The strain along [001] under uniaxial stress at which AlGaInAs3 (Cm) reaches the wanted minimum direct gap

To find the strain along [001] under uniaxial stress at which AlGaInAs3 (Cm) has a minimum direct gap of 0.694 eV (within 0.004 eV), I did a series of PBEsol+D3 runs with SIESTA 5.4.2. The crystal structures themselves come from an earlier relaxation with PBEsol. The set-up only allows runs at -1, -0.5, 0, +0.5 and +1 %, so I can't check any intermediate values.

The first run, at 0 %, gave 0.671 eV. That is below the target. To see which way the value moves, a second run was needed, and at +0.5 % it gave 0.649 eV.

Drawing a straight line through the last two results gives about -0.52 % for the target. The closest setting I could use was -0.5 %, and there the result was 0.693 eV. That falls within the tolerance, so no further runs were needed.